**Setting biaxial strain in its plane to reach a given mean nearest-neighbour distance in VSe2 (single layer)**

Task: find the biaxial strain in its plane at which the mean nearest-neighbour distance of VSe2 (single layer) reaches 2.5012 Å, within 0.0008 Å. Calculations with PBE in GPAW. Runs are available only at 0, +0.8, +1.6 and +2.4 %.

The first calculation, at 0 %, gives 2.4961 Å. +1.6 % was chosen next because stretching a crystal usually moves its atoms apart and the value so far is too low. It gives 2.5072 Å. Estimate by straight line: +0.74 %. Next run at +0.8 %: 2.5017 Å. This is within the tolerance around the target of 2.5012 Å, so the search ends here after three runs.